# Search over strain along [0001] under uniaxial stress for a chosen transverse strain in GaIn3Se4 (P3m1)

For GaIn3Se4 (P3m1), the strain along [0001] under uniaxial stress giving a transverse strain of 0.14 % within 0.01 % is sought by calculation (PBE+D3(BJ), VASP). Settings that can be run are limited to -1, -0.5, +0.5 and +1 %.

Initial setting +1 %. Result: −0.13 %. So far the value is too low. The next run uses −0.5 %, chosen because a crystal that is stretched in one direction usually shrinks across it. It gives 0.07 %. A straight line through the last two runs reaches the target at about −1.02 %. Nearest available setting −1 %: 0.14 %. The target was 0.14 %, and this result is within tolerance. Done.